I looked for the biaxial strain in the (110) plane that brings the density of HfRuPb2O6 (I4/m) to 9.781 g/cm³, within 0.020 g/cm³, using CHGNet 0.3.0 in the chgnet package. For reference, the setup only allows runs at -2.4, -1.2, 0, +1.2 and +2.4 %.

The first run, at +2.4 %, gives 9.547 g/cm³. The current value is too low, and stretching a crystal usually lowers its density. That makes +1.2 % the sensible next step. It gave 9.668 g/cm³. A straight line through the last two runs hits the target at about +0.1 %. The nearest setting available is 0 %, which gives 9.787 g/cm³. That sits within the tolerance of the target, so no further runs are needed. Total: three runs.